For Sr2Cd5Pd5 (P-6m2), the volume per atom depends on biaxial strain in the (0001) plane. The aim is a value of 22.7 Å³, within 0.1 Å³. The calculations are done with PBE in VASP. The settings at which a calculation may be performed are restricted to -1.2, 0, +1.2 and +2.4 %.

The first run is at 0 %. It gives 22.1 Å³. So far the result was too low. It is known that stretching a crystal usually gives it more volume. That pointed to +2.4 % as the next setting. The run gave 22.7 Å³. The target is met within the tolerance. That ends the search after two runs.